Target width of the top valence band for BeS (zinc blende): search over the pressure

We search for the pressure that brings the width of the top valence band of BeS (zinc blende) to 3.99 eV ± 0.06 eV. All runs use r2SCAN in the unnamed plane-wave code. Only the settings 0, 2.1, 15 and 30 GPa can be used.

First run: 0 GPa, giving 3.35 eV.

The first run used a setting at one end of the range. Its result was too low. Only settings on one side remain, so the next run uses 15 GPa. It gives 3.99 eV. This meets the target. At 15 GPa the value is 3.99 eV. The search took two runs.